The aim here is to find the pressure at which AlAs (zinc blende) has a band gap of 1.345 eV, give or take 0.007 eV. Each run uses PBE+D3(BJ) in Quantum ESPRESSO 7.5. Runs can be done only at 0, 2, 4 and 6 GPa, and at no other settings.

The search opens with a run at 0 GPa. The result is 1.439 eV. Run one used an extreme setting, and its value was too high. That leaves settings on one side only, and 4 GPa comes next, giving 1.349 eV. That falls within tolerance, which finishes the search in two runs.